## The minimum direct gap of crystals with the spinel structure and the search for a prescribed value

Among 8 crystals with the spinel structure, a crystal is sought whose minimum direct gap is 4.06 eV, to within 0.10 eV. For this purpose the minimum direct gap is calculated candidate by candidate with WC using FLEUR. Prior to these calculations, the structures had been relaxed with r2SCAN. Values of the mean atomic mass, known beforehand for every candidate, are collected in the following table.

<table>
<tr><th>candidate</th><th>mean atomic mass (u)</th></tr>
<tr><td>MgAl2O4</td><td>20.3</td></tr>
<tr><td>CdAl2O4</td><td>32.9</td></tr>
<tr><td>Sc2CdS4</td><td>47.2</td></tr>
<tr><td>Ga2CdS4</td><td>54.3</td></tr>
<tr><td>Sc2CdO4</td><td>38.0</td></tr>
<tr><td>Ga2CdO4</td><td>45.1</td></tr>
<tr><td>Lu2CdS4</td><td>84.4</td></tr>
<tr><td>La2CdS4</td><td>74.1</td></tr>
</table>

Earlier results for crystals with the spinel structure show that those with a higher mean atomic mass mostly have a smaller minimum direct gap. This is used to guide the choice of candidates.

For the first candidate, La2CdS4, the calculation gives 1.02 eV. To raise the result, a crystal with a lower mean atomic mass is required, and CdAl2O4, with 32.9 u, is selected. It gives 2.72 eV. The value is too low. The next candidate is therefore MgAl2O4, whose mean atomic mass is lower, at 20.3 u, and for which 5.34 eV is obtained. After three runs, the search was ended without a match. On the basis of the results obtained and the rule that guided the search, the wanted crystal would be expected to have a mean atomic mass between 20.3 u and 32.9 u, but none of the untried candidates falls in that interval. The closest result was obtained for MgAl2O4, with 5.34 eV.